Searching crystals of space group I4mm for a given mean nearest-neighbour distance

Which of 10 crystals of space group I4mm has a mean nearest-neighbour distance of 2.725 Å, within 0.030 Å? The mean nearest-neighbour distance was calculated for one candidate at a time with vdW-DF in SIESTA. The mean atomic mass is available for all candidates and is tabulated here.

```
candidate,mean atomic mass (u)
HfWO5,63
Ti2NiCu3W2,89
TiWO5,45
Ti2CoCu3W2,89
VWO5,45
Ti2Cu3IrW2,106
Ti2GePbO6,47
NbWO5,51
Ti2Cu3RuW2,94
Ir5Sn7,149
```

Among crystals of space group I4mm, a higher mean atomic mass has in earlier results mostly gone together with a larger mean nearest-neighbour distance, and the search makes use of this.

1. The search begins with VWO5, which gives 1.842 Å.
2. As the result falls short of the target, the search moves to a higher mean atomic mass. The next candidate, Ti2Cu3IrW2 (106 u), yields 2.643 Å.
3. To raise the result, a candidate with a higher mean atomic mass is needed. Ir5Sn7, at 149 u, gives 2.723 Å.

Since the value is within the tolerance, this crystal is identified as the one sought, and no further candidates need to be examined.